Calculations with LDA, performed in GPAW, are used to find the number of layers that brings the minimum direct gap of WS2 (R3m) to 1.90 eV within 0.01 eV. The set of settings for which runs are possible is limited to 1, 2, 3 and 4 layers.

The first calculation, at 4 layers, gives 1.73 eV. With the first run placed at the extreme setting and its value too low, all remaining candidates lay on one side. Of these, 2 layers was calculated next and yielded 1.90 eV. Since the deviation from 1.90 eV is within the tolerance, this setting was accepted and the search was terminated after two runs.